The pressure at which Sr3SbN (Pm-3m) reaches the mean nearest-neighbour distance I was after

At which pressure does the mean nearest-neighbour distance of Sr3SbN (Pm-3m) come to 2.7978 Å, within 0.0030 Å? I tried to answer this with rev-vdW-DF2 calculations in CP2K. I could only run the calculations at 0, 1, 2 and 3 GPa, so the answer has to come from those settings.

The first calculation, at 0 GPa, comes out at 2.8181 Å. So far the value was too high. It is well established that pressure usually brings the atoms closer together, so the next setting to try was 1 GPa, and it gave 2.7990 Å. Since this is within the tolerance, there was no need for another run.